### Tuning the lattice parameter a of GaN (wurtzite) by share of N replaced by As

Which share of N replaced by As gives GaN (wurtzite) a lattice parameter a of 3.30 Å, within 0.04 Å? Runs with PBEsol in VASP 6.6.1 settle it. Runs are possible only at the following settings: 0, 16.7, 66.7, 83.3 and 100 %.

At 83.3 % the result is 3.85 Å.

The result is too high, and a single run cannot tell which way to move. At 16.7 % it is 3.32 Å.

This is within the tolerance of the target, so the search ends.